Crystals that contain silicon: selection by effective electron mass

Which of 9 crystals that contain silicon has an effective electron mass of 0.20 mₑ, within 0.01 mₑ? The effective electron mass is calculated for one candidate at a time with LDA in GPAW. All structures used here had first been relaxed with HSE06. The following table gives, for each candidate, the band gap as found in earlier calculations.

| candidate | band gap (eV) |
|---|---|
| GaSiO3 (P-31m) | 3.8 |
| Au2SiPbS4 (I222) | 1.5 |
| SiC (P6_3mc) | 2.2 |
| Zn4SiGeO8 (I-4) | 2.3 |
| Cu2HgSiS4 (I-42m) | 0.4 |
| SiC2N4 (Pn-3m) | 4.2 |
| SiC (zinc blende) | 1.3 |
| NbCoSi (half-Heusler) | 0.8 |
| CaAu2SiS4 (I222) | 1.5 |

In earlier results for crystals that contain silicon, those with a larger band gap have mostly shown a larger effective electron mass. The search makes use of this. The first candidate is GaSiO3, with an effective electron mass of 0.40 mₑ. With the result above the target, Zn4SiGeO8 follows, having a band gap of 2.3 eV, which is smaller. Its result is 0.29 mₑ. From the last two results, a linear estimate suggests a band gap of about 1.1 eV. The remaining candidate nearest to this is SiC (zinc blende) (1.3 eV), giving 0.29 mₑ. The value lies above the target, so NbCoSi, whose band gap of 0.8 eV is smaller, is calculated next, giving 0.20 mₑ. The result falls within the tolerance of the target, so this is the crystal being sought.